Problem: find one of 11 crystals of two elements with a bulk modulus of 109.32 GPa, allowing 3.00 GPa. Calculations use revPBE in GPAW, one candidate at a time.

Earlier calculations give the following values of volume per atom for the candidates.

| candidate | volume per atom (Å³) |
|---|---|
| ScSb (rock salt) | 25.961 |
| SiGe (zinc blende) | 22.436 |
| TaGe (P6_3/mmc) | 22.597 |
| InAs (zinc blende) | 30.160 |
| PbSe (rock salt) | 30.721 |
| InSb (wurtzite) | 37.172 |
| Mg2Pt (antifluorite) | 21.099 |
| SiGe (wurtzite) | 22.421 |
| Si5Ge3 (P-43m) | 22.004 |
| MgTe (wurtzite) | 35.325 |
| MgO (wurtzite) | 12.493 |

Earlier results for crystals of two elements show that those with a larger volume per atom mostly have a lower bulk modulus. This guides the choice of the next candidate. A first calculation, for ScSb, yields a bulk modulus of 63.17 GPa. The result is below target, so a smaller volume per atom is called for. MgO has 12.493 Å³ and comes out at 107.94 GPa. Since this agrees with the target 109.32 GPa, the crystal sought has been found.